Here it is shown how one of 15 films with (010) faces can be found with an ionisation energy within 0.10 eV of 5.30 eV. Each calculation is made with HSE06 in VASP 6.6.1 and covers a single candidate. A different method, PBEsol, had been used to relax the crystal structures before these calculations were made.

From earlier calculations, the band gap is already available for every candidate. These values are shown below.

```
candidate        crystal structure    film  band gap (eV)
Mg2SeS(010)                   Pmmn   5.3 Å            3.4
Si3GeC2(010)                    Cc  15.2 Å            0.3
In3Sb2As(010)                 Imm2   6.8 Å            0.8
GeSn4Te2S3(010)                R3m   8.3 Å            1.2
Al5InAs6(010)                   Cm   6.1 Å            0.9
KNa2Cl3(010)                  Immm  14.8 Å            6.2
RuAs2(010)                    Pnnm  12.3 Å            0.9
V2O5(010)                     Pmmn   5.8 Å            2.9
PdSeS(010)                  P2_1/c  11.5 Å            0.3
ZrTiS4(010)                 P2_1/m   5.5 Å            1.3
TiO2(010)                     Pbca   9.2 Å            4.2
Al6As5P(010)                    Cm   6.0 Å            0.9
Ge5Te2Se2S(010)                 Cm   4.0 Å            1.4
Sb4Te3Se3(010)                C2/m   4.2 Å            2.1
Ge3Te2S(010)                    Cm   8.1 Å            1.1
```

In earlier results for films with (010) faces, crystals with a larger band gap mostly showed a higher ionisation energy. Candidates are therefore picked with this trend in mind.

1. First, GeSn4Te2S3(010) is calculated, and a value of 4.81 eV is found.
2. The result lies below the target. For this reason Sb4Te3Se3(010) is taken next, as its band gap is larger (2.1 eV). A value of 5.59 eV is obtained.
3. The next candidate is chosen with a straight line through the last two results, which meets the target at a band gap of about 1.8 eV. This is closest to Ge5Te2Se2S(010) (1.4 eV), which gives 5.23 eV.

With this crystal the target is reached, so no further candidates need to be calculated.